# Matching a wanted elastic constant C33 within crystals of space group R-3m: a computational search

Among 12 crystals of space group R-3m, we look for an elastic constant C33 of 513.0 GPa, allowing 10.0 GPa. Candidates are calculated one after another with MACE-MPA-0 in MACE. The table below lists the volume per atom for every candidate, taken from earlier calculations.

```
candidate   volume per atom (Å³)
TiNbAl3Co3                 13.61
Hf4NbN5                    11.54
Mg2SeS                     19.24
GaAuS2                     20.78
Sc3AlN4                    10.75
TiCrC2                      8.91
Al2Cu3Ag3                  14.86
Hf3Sn3N8                   13.51
Li4AlAgAu2                 15.16
Ta3Fe3S8                   17.91
Ta2Al3Ni                   14.79
CaLu2ZrCu4                 19.76
```

In earlier results for crystals of space group R-3m, candidates with a larger volume per atom were mostly those with a lower elastic constant C33. This informs which one we try next. Our first calculation, for TiNbAl3Co3, yields 267.9 GPa. Since the value falls short, we try TiCrC2, whose volume per atom is smaller at 8.91 Å³. It gives 519.6 GPa. This crystal is the one we were looking for, and the search ends here after two runs.